The question is which of 11 films with (11-20) faces has an electron affinity of 3.03 eV, within 0.08 eV. The electron affinity is calculated with PBEsol in GPAW, one candidate at a time. The geometries come from a prior relaxation with r2SCAN.

The band gap for each candidate, from earlier calculations:

| candidate | crystal structure | film | band gap (eV) |
|---|---|---|---|
| NaYS2(11-20) | R-3m | 5.9 Å | 1.6 |
| Hg3TeS2(11-20) | P3m1 | 8.8 Å | 0.8 |
| ZnBeCdSe3(11-20) | P3m1 | 7.9 Å | 2.0 |
| HfSiC2(11-20) | R3m | 6.6 Å | 0.8 |
| LaCuO2(11-20) | R-3m | 9.6 Å | 1.9 |
| Hg2SeS(11-20) | P3m1 | 10.6 Å | 0.6 |
| Sc2BiP(11-20) | P6_3/mmc | 3.8 Å | 0.6 |
| Zn2BeS3(11-20) | P3m1 | 3.7 Å | 3.6 |
| GaBP2(11-20) | R3m | 3.5 Å | 1.5 |
| KBiS2(11-20) | R-3m | 10.4 Å | 1.1 |
| Ga2AsN(11-20) | P3m1 | 7.1 Å | 0.7 |

The choice of candidates rests on earlier results for films with (11-20) faces: those with a larger band gap mostly have a smaller electron affinity.

First candidate: KBiS2(11-20), giving 3.21 eV. The result is above the target, so I took GaBP2(11-20), with a larger band gap of 1.5 eV. It gives 3.97 eV. Against the rule of thumb, GaBP2(11-20) moved the value away from the target. The band gap evidently does not decide alone. I continued from there. Since the value is too high, the next choice is LaCuO2(11-20), whose band gap is larger at 1.9 eV. The result is 1.55 eV. The last two results give a linear estimate of about 1.7 eV for the band gap. Among the remaining candidates, NaYS2(11-20) is nearest at 1.6 eV. It gives 2.99 eV. This is the crystal I was looking for, so the search ends here.